### Search over pressure for a target volume per atom in NiPtSi2 (Pmc2_1)

We have been determining, by calculation with r2SCAN in the unnamed code, which pressure gives NiPtSi2 (Pmc2_1) a volume per atom of 12.829 Å³ to within 0.040 Å³. Only the settings 0, 5, 10 and 15 GPa were available for runs, and no values between them have been computed.

At 0 GPa, the first calculation returned 13.457 Å³.

Since pressure lowers the volume per atom, and the value found so far was too high, the search shifted to 10 GPa, where the result was 12.829 Å³.

The result matches the target of 12.829 Å³ within the tolerance, and with two runs made the search was finished.